For CO2 (Cmce), the question is which pressure gives a minimum direct gap of 7.950 eV, with a tolerance of 0.020 eV. The runs use r2SCAN in Quantum ESPRESSO. The calculations start from structures that had already been relaxed with r2SCAN+rVV10. Calculations are available only at 0, 0.5, 1 and 2 GPa.

The calculation at 2 GPa, the first in the series, gives 8.097 eV. The search began at the end of the range of settings, where the result came out too high. This leaves settings on one side only. With 0.5 GPa the calculation gives 7.881 eV. A linear estimate from the two latest runs gives about 0.98 GPa. Running at 1 GPa, the closest available setting, yields 7.959 eV. This meets the target of 7.950 eV within the tolerance, which ends the search.